The aim here is to find which of 9 crystals of space group Pmm2 that contain selenium has a lattice parameter a of 4.2962 Å within 0.0100 Å, calculating the lattice parameter a with PET-OMat-S in UPET for one candidate at a time.

The candidates are listed below together with their mean atomic mass, known in advance.

```
candidate   mean atomic mass (u)
CsLuTeSe                  128.61
RbLuTeSe                  116.75
KLuTeSe                   105.16
HgPbTeSe                  153.59
Sn2SeS                     87.11
MgBeCd2Se4                 71.75
Pb6Te3Se2S                151.33
MgCdTeSe                   85.82
ZnPbSeS                    95.90
```

Among crystals of space group Pmm2 that contain selenium, a higher mean atomic mass has mostly gone along with a larger lattice parameter a in earlier results, which served as a guide in this search. The search begins with HgPbTeSe, which gives a lattice parameter a of 4.6428 Å. Being too high, the result leads to ZnPbSeS, a candidate with a lower mean atomic mass of 95.90 u. Its calculation gives 4.1453 Å. Drawing a straight line through the last two points gives a mean atomic mass of roughly 113.40 u for the target, and the nearest remaining candidate, RbLuTeSe (116.75 u), yields 4.4924 Å. A straight line through the last two results puts the target at a mean atomic mass of about 104.96 u. Of the candidates left, KLuTeSe comes nearest, at 105.16 u, and it gives 4.4765 Å. After four runs, the search closes without finding the crystal. The rule that guided it, applied to the values obtained, calls for a mean atomic mass from 95.90 u to 105.16 u, but no remaining candidate has a mean atomic mass in that range. The closest value came from ZnPbSeS, which gave 4.1453 Å.